### Searching crystals of space group P2_1/c for a given minimum direct gap

Target: minimum direct gap equal to 2.312 eV within 0.100 eV, among 12 crystals of space group P2_1/c. Method PBEsol, code GPAW, one candidate per run. For reference, here is the mean nearest-neighbour distance of every candidate, taken from earlier calculations:

| candidate | mean nearest-neighbour distance (Å) |
|---|---|
| RhAs2 | 2.44 |
| La2MgTiO6 | 2.06 |
| CsBSe3 | 2.36 |
| TiSe2O6 | 1.74 |
| BaGa2As2 | 2.66 |
| ZrHfO4 | 2.09 |
| MgGeN2 | 1.91 |
| Sn2Sb2O7 | 1.94 |
| CuTe2I | 2.54 |
| Pb2O3 | 2.18 |
| TiO2 | 1.92 |
| Sn2P2O7 | 1.65 |

Among crystals of space group P2_1/c, a larger mean nearest-neighbour distance has mostly gone with a smaller minimum direct gap in earlier results, so the search uses that. The calculated minimum direct gap of Sn2Sb2O7, the first candidate, is 1.930 eV. That is below target. Next is TiSe2O6, with a smaller mean nearest-neighbour distance of 1.74 Å. Result: 2.586 eV. A straight line through the last two results puts the target at a mean nearest-neighbour distance of about 1.82 Å. The closest remaining candidate is MgGeN2 (1.91 Å), which gives 2.373 eV. This crystal meets the target within the tolerance. Total: three runs.